**Picking from crystals of space group C222 by mean nearest-neighbour distance**

The question now is which of 10 crystals of space group C222 has a mean nearest-neighbour distance of 2.132 Å, to within 0.040 Å. I calculate the mean nearest-neighbour distance with LDA in GPAW 26.7.0, one candidate at a time.

What I have to start with is the mean atomic mass of each candidate, listed below.

| candidate | mean atomic mass (u) |
|---|---|
| Zn5CdTe6 | 100.4 |
| Ta4Al11Pt | 76.0 |
| Si2CO6 | 18.2 |
| ZrHfTi2O8 | 41.1 |
| Al3Ga3Sb4As2 | 77.2 |
| HfSi2O6 | 36.7 |
| Zr3HfO8 | 48.3 |
| Nb8C3N3 | 58.7 |
| Mg3Te2Se | 67.8 |
| TiSi2O6 | 22.2 |

Within crystals of space group C222, earlier results point to a trend: the mean atomic mass and the mean nearest-neighbour distance mostly increase together. I choose the next candidate with this in mind.

For TiSi2O6, the first candidate, I find 1.638 Å.

That is too low, so I turn to a crystal with a higher mean atomic mass: Zr3HfO8, at 48.3 u. It gives 2.040 Å.

Drawing a straight line through the two latest points, I expect the target at a mean atomic mass of about 54.3 u. I take Nb8C3N3, at 58.7 u, the nearest one left, and obtain 2.133 Å.

This is close enough to the target of 2.132 Å, so I stop here with this crystal after three runs.